Finding a crystal with a chosen effective electron mass among crystals that contain aluminium

Using PBE+D4 in CP2K, we calculate the effective electron mass of 11 crystals that contain aluminium, one at a time, until we find one at 0.047 mₑ within 0.010 mₑ. The structures used here come from an earlier relaxation with PBE.

Earlier calculations provide the band gap of every candidate, as listed here.

| candidate | structure | band gap (eV) |
|---|---|---|
| Al2InP3 | P3m1 | 1.389 |
| Al2GaInO6 | Cm | 2.489 |
| AlGa5As6 | R3 | 0.358 |
| Al2InSb3 | P3m1 | 0.489 |
| AlGa5N6 | R3 | 2.088 |
| Al5Ga4In3As12 | P1 | 0.537 |
| Al2Ga5InP8 | Cm | 1.168 |
| AlGa2InO6 | Cm | 1.635 |
| Al3GaIn2N6 | Cm | 1.530 |
| AlInHgSe2O2 | C2 | 0.828 |
| Al3As2P | C222 | 1.499 |

Among crystals that contain aluminium, a larger band gap usually goes with a larger effective electron mass, according to earlier results. This helps us decide which candidate to try next.

1. Starting with Al3As2P, we find an effective electron mass of 0.378 mₑ.
2. That is too high, so next we take a crystal with a smaller band gap: AlGa5As6, whose band gap is 0.358 eV. It gives 0.028 mₑ.
3. Drawing a straight line through the last two results, we expect the target near a band gap of 0.420 eV. The closest remaining candidate is Al2InSb3, at 0.489 eV, which gives 0.040 mₑ.

With that, this crystal meets the target of 0.047 mₑ, and no further candidates need checking.